At which pressure does the lattice parameter a of PdTe2 (CdI2 type) come to 4.0659 Å, to within 0.0030 Å? Calculations with r2SCAN in VASP are used to answer this. Calculations are available only at the following settings: 0, 1.5, 3 and 6 GPa.

Starting at 3 GPa, the value obtained is 4.0295 Å.

So far the result is too low. It is known that pressure usually shortens the lattice parameters. The search therefore moves to 1.5 GPa, which yields 4.0480 Å.

From the last two runs, a linear estimate puts the target at about 0.0 GPa. Of the settings available, 0 GPa lies closest, and there the result is 4.0658 Å.

This lies within the tolerance around the target of 4.0659 Å, and the search ends after three runs.